The mean nearest-neighbour distance of WO3 (ReO3 type) depends on the strain along [001] under uniaxial stress. Using WC in SIESTA, we search for the setting that brings it to 1.908 Å, within 0.001 Å. Runs are available at -1.6, -0.8, 0, +0.8 and +1.6 % and at no other settings.

The first run, at 0 %, gives 1.902 Å. The value obtained so far is too low. Since stretching a crystal usually moves its atoms apart, the next run uses +1.6 %, which gives 1.908 Å. With this value the target of 1.908 Å is met within the tolerance, and the search is finished.